The question is which of the 12 crystals that contain lead reaches a formation energy of -2.799 eV/atom within 0.100 eV/atom. Each candidate gets its own calculation with PBEsol in Quantum ESPRESSO. For each candidate, the volume per atom is already known from earlier calculations. The values follow.

```
candidate,volume per atom (Å³)
Hg3PbF8 (Pm-3m),14.807
Ti3PbB (Pm-3m),15.926
ZnPb3Se4 (P3m1),32.364
ZrHfPb2O6 (P4/mmm),14.055
Hg2GePbO6 (R32),12.393
PbS (zinc blende),34.895
GePb2 (fluorite),29.613
BaTi2PbO6 (Fm-3m),12.324
ZnHg2PbTe4 (R3m),35.344
Zn3HgPbS5 (R3m),22.718
NbPbO3 (cubic perovskite),13.177
TiTaPb2O6 (Fm-3m),12.642
```

In crystals that contain lead, volume per atom and formation energy mostly rise together, according to earlier results. So a larger volume per atom points to a higher formation energy. This guides the choice. First comes TiTaPb2O6, with a formation energy of -2.289 eV/atom. The result is above the target, so a crystal with a smaller volume per atom comes next. This is BaTi2PbO6, with 12.324 Å³. Its result is -2.806 eV/atom. This is the crystal sought. The search took two runs.